The aim is to identify, among 10 crystals of space group Cmm2 that contain sulfur, one with a mean nearest-neighbour distance of 2.398 Å (within 0.006 Å), calculating candidates one after another with r2SCAN in GPAW 26.7.0. Each candidate's mean atomic mass, known before the search, is shown below.

| candidate | mean atomic mass (u) |
|---|---|
| TaCu3Se2S2 | 74.21 |
| NbCu3Te2S2 | 75.36 |
| VCu3Se2S2 | 57.96 |
| NbCu3S2O2 | 47.46 |
| Zn3PbSe2S2 | 78.18 |
| Cu3AsSe2S2 | 60.95 |
| ZnCd3Te2S2 | 90.24 |
| Zn3CdSe2S2 | 66.33 |
| NbCu3Se2S2 | 63.20 |
| ZnIn2Se2S2 | 73.87 |

For crystals of space group Cmm2 that contain sulfur, earlier results indicate that the mean nearest-neighbour distance is mostly larger where the mean atomic mass is higher. This relation was used to choose candidates.

The first candidate is Cu3AsSe2S2, with a calculated mean nearest-neighbour distance of 2.348 Å. Since the value falls short, a candidate with a higher mean atomic mass comes next. That is Zn3CdSe2S2 (66.33 u), which gives 2.400 Å. This crystal is therefore the one sought, and the search ends here.